### Finding the pressure that gives MnGaNiPt (F-43m) a chosen maximum atomic spin moment

The aim is to find the pressure giving MnGaNiPt (F-43m) a maximum atomic spin moment of 3.324 μB, accurate to 0.005 μB. Each run is a PBEsol calculation in GPAW. We can run calculations at 0, 4, 8 and 12 GPa and at no other settings.

The first run, at 0 GPa, gives 3.419 μB.
The first setting tried sits at the edge of the range, and the result was too high. Only settings on one side are left to try. 4 GPa comes next and yields 3.384 μB.
A linear estimate from the last two runs gives about 10.9 GPa. The nearest setting we can use is 12 GPa, and it yields 3.321 μB.
That is within the tolerance, and the search is complete.

Here is the full list of runs from this section, in the order they were run.

| pressure (GPa) | max. spin moment of an atom (μB) |
|---|---|
| 0 | 3.419 |
| 4 | 3.384 |
| 12 | 3.321 |